This search covers 14 crystals that contain indium and looks for a volume per atom of 18.1 Å³ within 0.6 Å³, using PBE+D3(BJ) as implemented in VASP for one candidate after another. For every candidate we already know the mean atomic mass. It is listed below.

| candidate | structure | mean atomic mass (u) |
|---|---|---|
| AlIn2N3 | P-6m2 | 49.8 |
| In2SeS | P-3m1 | 85.2 |
| Al2InBN4 | Cm | 29.5 |
| InBSbN | Cm | 65.3 |
| La3In | Cu3Au type | 132.9 |
| InN | zinc blende | 64.4 |
| InBBiAs | R3m | 102.4 |
| Ga3InSe3S | P3m1 | 74.1 |
| Al5InAs3N3 | P3m1 | 43.0 |
| GaIn3S4 | Pm | 67.8 |
| LiInI4 | P-3m1 | 104.9 |
| GaIn2As2N | I-4m2 | 77.2 |
| In3CuAs2Se2 | P-4m2 | 89.5 |
| InAuCl4 | C2/m | 75.6 |

A useful guide for crystals that contain indium: in earlier results, a higher mean atomic mass mostly came with a larger volume per atom. We choose candidates with this in mind.

We begin with InN and obtain 15.8 Å³. That is too low, so next we take a crystal with a higher mean atomic mass: Ga3InSe3S, whose mean atomic mass is 74.1 u. It gives 24.8 Å³. From the two latest results, a straight line gives a mean atomic mass of roughly 66.9 u. Among those left, GaIn3S4 is nearest with 67.8 u, and its result is 24.9 Å³. This goes against our rule of thumb: GaIn3S4 took us away from the target. So the mean atomic mass is only a rough guide, and the search goes on. To bring the value down we choose a lower mean atomic mass: InBSbN has 65.3 u and gives 18.2 Å³. This is close enough to the target of 18.1 Å³, and the search ends with this crystal after four runs.